Which of 16 crystals that contain phosphorus has an effective electron mass of 0.739 mₑ, within 0.030 mₑ? Each candidate is calculated in turn. The calculations use mBJ in VASP 6.6.1. All structures had first been relaxed with PBE. The table below shows the band gap for each candidate. These values come from earlier calculations.

| candidate | structure | band gap (eV) |
|---|---|---|
| In3As2P | I-4m2 | 0.65 |
| Al3InP4 | R3m | 1.93 |
| In4SbAsP2 | P-42m | 0.44 |
| Al2AsP | R3m | 2.15 |
| GaInP2 | R3m | 1.50 |
| Mg2ZnAsP | P3m1 | 1.32 |
| Li3PO4 | Pnma | 8.57 |
| AlInSbP | Cm | 1.07 |
| InP3O9 | Cc | 6.81 |
| AlBPN | P3m1 | 2.26 |
| Ga5As4P | I-4 | 1.49 |
| Al2Ga2AsP3 | Pm | 2.15 |
| Ga5Sb2As2P | Cm | 0.78 |
| AlGa2P2N | P3m1 | 0.68 |
| Al5Sb2As2P | Cm | 1.54 |
| Al4As3P | I-42m | 2.15 |

Earlier results cover crystals that contain phosphorus. In them, a larger effective electron mass usually accompanies a larger band gap. That trend guides which candidate comes next.

First candidate: In3As2P. The calculation gives 0.051 mₑ.

The result is below the target. So a crystal with a larger band gap comes next: InP3O9, at 6.81 eV. It yields 0.752 mₑ.

InP3O9 gives 0.752 mₑ. That meets the target of 0.739 mₑ. The search took two runs.